LDA calculations in Quantum ESPRESSO are run on 9 crystals of space group P3m1, one at a time, until one shows an elastic constant C12 of 45.15 GPa within 4.00 GPa. The mean nearest-neighbour distance of every candidate is known from earlier calculations and listed below.

| candidate | mean nearest-neighbour distance (Å) |
|---|---|
| Al4AsP3 | 2.3658 |
| ZnCd2Te2Se | 2.6354 |
| YScAlN3 | 2.1919 |
| YScInN3 | 2.2845 |
| YScGaN3 | 2.2186 |
| Cd2TeSe | 2.6508 |
| InB2N3 | 1.6056 |
| LiBS2 | 1.9457 |
| Al3P2N | 2.1158 |

Earlier calculations on crystals of space group P3m1 show mean nearest-neighbour distances and elastic constants C12 mostly moving in opposite directions: a larger mean nearest-neighbour distance tends to come with a lower elastic constant C12. The search relies on this.

InB2N3 is calculated first and gives 168.08 GPa. To bring the value down, the next choice has a larger mean nearest-neighbour distance: YScInN3, with 2.2845 Å, giving 120.72 GPa. Since the value exceeds the target, we pick Cd2TeSe, with a larger mean nearest-neighbour distance of 2.6508 Å. Its result is 44.19 GPa. That matches the target of 45.15 GPa, and the search among the crystals stops here.